## Mg3Zn2O5 (C2/m): the biaxial strain in the (001) plane that gives a chosen in-plane stress

At which biaxial strain in the (001) plane does the in-plane stress of Mg3Zn2O5 (C2/m) come to -5.5 GPa? The tolerance is 0.5 GPa. Runs are done with PBE+D4 in CP2K. The available settings are -1.6, -0.8, +0.8 and +1.6 %. No others can be run.

Run 1, at +0.8 %: 2.2 GPa. More stretching needs more tensile stress. The value so far is too high. So -0.8 % is tried next. It gives -2.5 GPa. The last two points on a straight line give about -1.82 % for the target. The run goes to -1.6 %, the nearest option, and gives -5.2 GPa. The target was -5.5 GPa. This result is within the tolerance. No further runs are needed.

Here are the runs, in the order in which they were done.

```json
[
  {"strain (%)": 0.8, "in-plane stress (GPa)": 2.2},
  {"strain (%)": -0.8, "in-plane stress (GPa)": -2.5},
  {"strain (%)": -1.6, "in-plane stress (GPa)": -5.2}
]
```